For GaInN2 (P-4m2), which strain along [001] under uniaxial stress brings the Poisson's ratio to 0.3034, within 0.0005? We calculate it with PBEsol, using Quantum ESPRESSO. The available runs are at -2.4, -1.2, 0, +1.2 and +2.4 % only.

We start at +2.4 % and get 0.2957. The first run used a setting at the end of the range. Its result was too low. Only settings on one side remain. The next run uses 0 %. It gives 0.3006.

A linear estimate through the last two runs points to about -1.4 %. We run the nearest setting, -1.2 %, and obtain 0.3037. That is within the tolerance, so the search stops here.

Here are all of those runs together, in the order we ran them.

```
strain (%)  Poisson's ratio
2.4                  0.2957
0                    0.3006
-1.2                 0.3037
```